**Screening crystals that contain scandium for a target effective hole mass**

We sought, among 9 crystals that contain scandium, a crystal with an effective hole mass of 0.30 mₑ to within 0.05 mₑ. Candidates were calculated one after another with TPSS using VASP. The structures entering these calculations had been optimized with PBE. The band gap of each candidate, known from earlier calculations, is listed in the following table.

```
candidate,structure,band gap (eV)
ScAl2InN4,Aem2,2.2
ScAlN2,R-3m,0.8
Sc2InN3,P-3m1,1.1
ScAlGa2N4,P4mm,0.9
Sc2ZrHfO7,Cmc2_1,3.1
YScAl2N4,Cmmm,0.9
ScGaIn2O6,R3,2.3
ScNb2AlPb4O12,Amm2,2.4
ScAl3O6,P-3m1,4.2
```

Among crystals that contain scandium, a larger band gap has mostly been found together with a larger effective hole mass in earlier results, and the selection of candidates was guided accordingly.

The calculation for Sc2ZrHfO7, taken first, gives 1.49 mₑ.

Since the result is too high, ScAlGa2N4, whose band gap is smaller at 0.9 eV, was calculated next, giving 0.32 mₑ.

Thus ScAlGa2N4, with a result of 0.32 mₑ, fulfils the target of 0.30 mₑ.